A target minimum direct gap among crystals that contain oxygen

Target: a minimum direct gap of 5.875 eV, within 0.100 eV, among 13 crystals that contain oxygen. Candidates are computed in turn with HSE06 in VASP. The mean atomic mass of each candidate is already known:

| candidate | structure | mean atomic mass (u) |
|---|---|---|
| SnSiO4 | F-43m | 35 |
| SiGeO4 | F-43m | 27 |
| NiPbO2 | Cmcm | 74 |
| TaGaO4 | P2/c | 52 |
| Ta2ZnO6 | P4_2/mnm | 58 |
| VInO4 | I4_1/a | 38 |
| CaGe2O5 | C2/c | 33 |
| BeO | wurtzite | 13 |
| BaMoO4 | I4_1/a | 50 |
| SbNO | Cc | 51 |
| MgZrO3 | Imma | 33 |
| ZrO2 | P4_2/nmc | 41 |
| Ba2TiSnO6 | P4mm | 54 |

For crystals that contain oxygen, earlier results suggest that the minimum direct gap is mostly smaller where the mean atomic mass is higher, so the choice follows the mean atomic mass.

The search starts with NiPbO2, which gives 2.648 eV.

The result is too low. Next comes ZrO2, whose mean atomic mass is lower (41 u). It gives 5.832 eV.

With this result the search has found its crystal, after two runs.